**Candidates for a given formation energy from crystals that contain tungsten**

Among 13 crystals that contain tungsten, which one has a formation energy of -2.564 eV/atom? The tolerance is 0.070 eV/atom. Candidates are calculated one after another with PBEsol in GPAW. The known mean atomic mass of each candidate is given in the following table.

```
candidate  structure  mean atomic mass (u)
TaW4Mo3           Pm                150.52
WSiGe         P4/nmm                 94.85
Zr2TiWSi4       Pmm2                 65.81
Fe3WSb4         P2/m                104.80
ZrTiW2C4        C2/m                 69.35
WSnTe3Se        C2/m                127.39
Pt6WMo2         C2/m                171.80
WMoC            P3m1                 97.27
Zr4HfWN6          Pm                 67.61
Ta2W           P-3m1                181.91
HfNb2WO8        Pmmm                 56.34
WSi2          P6/mmm                 80.00
WMoSi4        P2_1/m                 65.36
```

Earlier results for crystals that contain tungsten show that those with a higher mean atomic mass mostly have a higher formation energy. This trend guides the choice of candidates. First, Zr2TiWSi4 is calculated. The result is -0.476 eV/atom. This is too high. A crystal with a lower mean atomic mass is next: HfNb2WO8, with 56.34 u. It gives -2.585 eV/atom. This crystal fulfils the target of -2.564 eV/atom. The search is complete.